Goal of this workflow: a band gap of 3.566 eV (within 0.010 eV) for BN (P6_3/mmc), reached by adjusting the biaxial strain in the (0001) plane. Each run is an LDA calculation in GPAW 26.7.0. The set of settings that can be run is fixed to -3, -2, -1 and 0 %.

We start at 0 % and get 3.330 eV. With the first run at the end of the range already too low, every remaining candidate lies on one side. The workflow picks -1 % and obtains 3.409 eV. The last two results, joined by a straight line, point to about -3.0 %. Running at the nearest available setting, -3 %, gives 3.566 eV. Since the value is within the tolerance, the workflow stops at this point.